The question now is at which share of Pb replaced by Hg the transverse speed of sound of PbTe (rock salt) reaches 1.596 km/s, to within 0.020 km/s. I answer it with r2SCAN calculations in VASP. Runs are possible at 0, 25, 50 and 75 %, and at no other settings.

I begin at 50 %, which gives 1.349 km/s. This falls short of the target. To see which way the value moves, I add a run at 0 % and get 1.814 km/s. The linear estimate from the last two runs is about 23 %. The nearest setting I can use is 25 %, and there I obtain 1.582 km/s. That is within the tolerance, so I stop here.